### A computational search of crystals of space group Cm for a specified minimum direct gap

Using r2SCAN in VASP 6.6.1, we calculate the minimum direct gap of 10 crystals of space group Cm in sequence until one reaches 0.530 eV within 0.100 eV.

The table lists each candidate with its known mean atomic mass.

| candidate | mean atomic mass (u) |
|---|---|
| Cs4As3Cl3 | 86 |
| Ge2Sn2Te3Se | 106 |
| Si3Ge3SnC | 54 |
| Ti2SnPb3O9 | 65 |
| Al3Ga3Sb2As4 | 69 |
| AlGaIn4Sb6 | 107 |
| AlGaInN3 | 42 |
| ZrHfGe2O8 | 45 |
| Al2AsP | 40 |
| Zn3Al2SnO8 | 35 |

Guided by earlier results for crystals of space group Cm, in which the minimum direct gap is mostly smaller where the mean atomic mass is higher, the search proceeds accordingly. The first candidate is Ti2SnPb3O9, with a minimum direct gap of 3.008 eV. The value is too high. Next comes AlGaIn4Sb6, with a higher mean atomic mass of 107 u, giving 0.227 eV. The last two results, joined by a straight line, point to a mean atomic mass of roughly 102 u. Ge2Sn2Te3Se, with 106 u, is nearest among those left and returns 0.608 eV. With the target of 0.530 eV met, this crystal is the one sought, found after three runs.